# Choosing among crystals of the WC type to match a set density

We want to find, among 11 crystals of the WC type, one with a density of 7.7 g/cm³, give or take 0.2 g/cm³. Candidates are calculated one after another with PBEsol in VASP 6.6.1. The following table lists the candidates together with their mean atomic mass, known beforehand.

```
candidate  mean atomic mass (u)
CoO                        37.5
BiP                       120.0
GaAs                       72.3
MnZn                       60.2
TiAl                       37.4
SrTe                      107.6
SrCa                       63.8
AlSn                       72.8
ScNb                       68.9
RuOs                      145.6
PbS                       119.6
```

For crystals of the WC type, previous results suggest that the density is usually higher when the mean atomic mass is higher. This steers the search.

We start with SrCa, which gives 2.3 g/cm³.

Too low, then, so we look for a higher mean atomic mass and pick SrTe (107.6 u). The result is 4.9 g/cm³.

This is below the target, so we move to a crystal with a higher mean atomic mass, namely PbS (119.6 u), which gives 7.7 g/cm³.

This is the crystal in question, found after three runs.